We want the lattice parameter a of SiGe (wurtzite) at 4.23 Å, within 0.02 Å, and need the share of Si replaced by Sn that gets us there. Method: r2SCAN, program: the unnamed code. The available settings are limited to 0, 33.3, 50, 83.3 and 100 %, and the answer must be sought among these.

At 50 % the first run comes out at 4.10 Å. Too low so far. To see which direction helps, a second run at 100 %: 4.32 Å.

Going by a linear estimate, about 80 %. The nearest setting is 83.3 %, giving 4.24 Å. That matches 4.23 Å within the tolerance. Search finished.